In this example we wanted to know at which share of Sc replaced by Y the lattice parameter b of Sc2InN3 (Pmmm) reached 4.648 Å, within 0.010 Å. We answered this with PBEsol calculations in VASP 6.6.1. We restricted ourselves to 0, 25, 50, 75 and 100 %, because no calculations could be carried out at any other setting.

As a starting point we chose 0 %. The result was 4.555 Å. We had started at one end of the range, and the result there was already too low. Because no setting lay further out on that side, the search could only continue in the other direction. The next run used 50 % and returned 4.720 Å. Using a linear estimate from the last two runs, we expected the target at about 28 %. The run at 25 %, the nearest available setting, gave 4.655 Å. This met the target of 4.648 Å within the tolerance, so we stopped.